Searching crystals that contain oxygen for a crystal with a wanted minimum direct gap

Using the unnamed code with r2SCAN+D3(BJ)-ATM, we calculate the minimum direct gap of 10 crystals that contain oxygen, one at a time, until one reaches 2.220 eV within 0.080 eV.

Earlier calculations provide the following formation energies for the candidates.

```
candidate         formation energy (eV/atom)
HfSn3O8 (C222)                         -2.30
Mg4Zn3O7 (C2/m)                        -2.40
H4C9N2O (C2/m)                         -0.07
Ga2O3 (R-3c)                           -2.10
Zr4HfO10 (Immm)                        -3.73
Lu2Hf2O7 (Fd-3m)                       -3.80
SrCaO2 (P4/mmm)                        -3.11
HfTiO4 (Cmmm)                          -3.53
LaLuO3 (Pnma)                          -3.83
AlGaAu2O4 (R-3m)                       -1.72
```

Since earlier results for crystals that contain oxygen mostly pair a higher formation energy with a smaller minimum direct gap, we choose candidates accordingly.

The first candidate is LaLuO3, with a minimum direct gap of 4.646 eV.

To bring the value down, the search moves to a higher formation energy and takes H4C9N2O (-0.07 eV/atom), which gives 1.787 eV.

The value is too low, and AlGaAu2O4, having a lower formation energy of -1.72 eV/atom, is therefore examined. It gives 2.168 eV.

The search ends here, since this crystal is the one that matches 2.220 eV.